# Which of the crystals of space group Immm that contain oxygen has the target effective electron mass?

We look for a crystal with an effective electron mass of 0.62 mₑ, give or take 0.03 mₑ, among 11 crystals of space group Immm that contain oxygen. The effective electron mass is computed for one candidate after another, with LAK in VASP 6.6.1. From earlier calculations, the band gap is already known for every candidate:

```
candidate	band gap (eV)
HfSi2GeO8	3.337
HfSiGe2O8	3.386
HfSiSn2O8	3.008
Si3SnO8	4.724
Li2PdO2	1.675
Si2GeSnO8	3.436
HfSi2SnO8	3.602
HfTiSi2O8	1.924
ZrHfSi2O8	2.327
Hf3SiO8	3.432
CuBiO2	1.001
```

Past results for crystals of space group Immm that contain oxygen point the way: a larger band gap has mostly come with a smaller effective electron mass, and the choice follows from that.

1. We start with Si3SnO8, which gives an effective electron mass of 0.36 mₑ.
2. Below the target. HfSi2SnO8 has a smaller band gap, 3.602 eV, and gives 0.37 mₑ.
3. That is too low, so a crystal with a smaller band gap is next: ZrHfSi2O8, whose band gap is 2.327 eV. It gives 0.62 mₑ.

This is the crystal we were looking for, so the search stops here.